Which biaxial strain in the (001) plane gives Cd3HgTe4 (P-43m) the wanted mean nearest-neighbour distance

Runs with Stillinger-Weber in LAMMPS 22 Jul 2025 determine at which biaxial strain in the (001) plane the mean nearest-neighbour distance of Cd3HgTe4 (P-43m) equals 2.793 Å, within 0.001 Å. The available runs cover -1, 0, +1 and +2 % and no other settings.

At 0 %, the first calculation yields 2.801 Å.

Because stretching a crystal usually moves its atoms apart, a result that is too high points to −1 % as the next setting. That run gives 2.792 Å.

The result matches the target of 2.793 Å within the tolerance, and the search stops after two runs.

By interpolation, the runs give about −0.89 % as the setting for exactly 2.793 Å.